This part looks for the biaxial strain in the (001) plane that gives SrCaTi2O6 (Amm2) a density of 4.46 g/cm³, within 0.01 g/cm³. All runs use PET-OMat-S in UPET 0.3.1. Calculations are only available at the following settings: -3, -2, -1 and 0 %.

We start at 0 %, which gives 4.35 g/cm³.

So far the result is too low. We know that stretching a crystal usually lowers its density, and that points the search toward -2 %. The run with -2 % gave 4.46 g/cm³. That is within the tolerance, so the search stops here.